Identification of a crystal with a specified electron affinity among films that contain antimony

The aim is to identify, among 13 films that contain antimony, one with an electron affinity of 3.47 eV within 0.04 eV. The candidates are calculated one after the other with LAK in VASP. Prior to these calculations, the structures had been relaxed with PBEsol.

For each candidate, the band gap has already been calculated. The values are given below.

| candidate | crystal structure | film | band gap (eV) |
|---|---|---|---|
| GaIn4SbAs4(11-20) | R3m | 4.3 Å | 1.72 |
| Al2Ga3Sb5(11-20) | R3m | 8.7 Å | 0.92 |
| In5SbAs4(11-20) | R3m | 8.7 Å | 1.25 |
| In2SbP(110) | – | 8 Å, Sb at the surface | 0.79 |
| GaAlSb2(11-20) | R3m | 8.7 Å | 0.95 |
| Be3Si3SbP5(11-20) | – | 11 Å, Sb at the surface | 0.58 |
| Ge2Sb2Te5(010) | Cm | 6.0 Å | 0.40 |
| Ga5Sb2As2P(11-20) | R3m | 6.2 Å | 0.47 |
| Al2Ga2SbP2Cl3(100) | – | 10 Å, Sb at the surface | 1.77 |
| Na2BiSbS4(11-20) | – | 8 Å, Sb at the surface | 2.21 |
| Al5Sb3As2(100) | I-4m2 | 4.2 Å | 1.67 |
| In2SbAs(110) | – | 9 Å, Sb at the surface | 0.99 |
| Al2GaSb3(100) | Imm2 | 8.7 Å | 0.99 |

Earlier results for films that contain antimony show that those with a larger band gap mostly have a smaller electron affinity. This is used to guide the choice of candidates. The first candidate is In2SbP(110), for which an electron affinity of 3.57 eV is obtained. A crystal with a larger band gap is needed because the last value is too high. The choice falls on Al2Ga3Sb5(11-20) (band gap 0.92 eV), which gives 3.89 eV. Against the expectation from the rule of thumb, the value for Al2Ga3Sb5(11-20) lies further from the target. It follows that the band gap is not all that matters, and further candidates are examined. A crystal with a larger band gap is needed because the last value is too high. The choice falls on In5SbAs4(11-20) (band gap 1.25 eV), which gives 3.82 eV. The value is too high. The next candidate is therefore Al5Sb3As2(100), whose band gap is larger, at 1.67 eV, and for which 3.57 eV is obtained. A linear estimate from the last two results puts the target at a band gap of about 1.84 eV. The closest remaining candidate is Al2Ga2SbP2Cl3(100) (1.77 eV), for which 3.47 eV is obtained. This crystal is therefore the one that was sought, and the search ends.